For ZrHf2TiO8 (Pmm2), the aim is a lattice parameter b of 6.965 Å, within 0.002 Å. The question is what pressure gets there, and LDA calculations in VASP answer it. The search is confined to 0, 1.5, 3 and 4.5 GPa, as these are the only settings at which runs can be made.

The first run, at 4.5 GPa, gives 6.952 Å. The result so far is too low, and physics points the way: pressure usually shortens the lattice parameters. Moving accordingly to 1.5 GPa gives 6.980 Å.

A linear estimate puts the target at about 3.1 GPa. With 3 GPa as the closest available setting, the calculation returns 6.964 Å. That meets the target within the tolerance, so no further runs are needed.